**Determination of the biaxial strain in the (0001) plane at which CoRu (P3m1) attains a given in-plane stress**

At what biaxial strain in the (0001) plane does the in-plane stress of CoRu (P3m1) come to −9.9 GPa? A result within 1.0 GPa is accepted, and each run is made with PBEsol in the unnamed code. The settings at which a calculation may be performed are restricted to -2, -1, +1 and +2 %.

The first run, at −1 %, gives −6.3 GPa.

The next setting is fixed by the observation that more stretching needs more tensile stress. As the present value is too high, the run is made at −2 %. It gives −13.3 GPa.

The search is ended without success. Although −9.9 GPa is bracketed by the results for −2 % and −1 %, both lie outside the tolerance. The best available setting is −2 %, with −13.3 GPa, while interpolation suggests that the target would be reached at about −1.5 %.